Question: at which pressure does the elastic constant C11 of AlRh (CsCl type) reach 352.3 GPa, within 2.0 GPa? The answer is obtained from PBEsol calculations in VASP 6.6.1. Calculations are available only at 0, 1.5, 3 and 6 GPa.

Run 1: 1.5 GPa, result 325.0 GPa.

Below target, direction unknown. A second run at 0 GPa gives 315.6 GPa.

A straight line through the last two results puts the target near 5.9 GPa. At 6 GPa, the nearest setting available, the value is 353.4 GPa.

This satisfies the tolerance for the target value 352.3 GPa, and the search ends after three runs.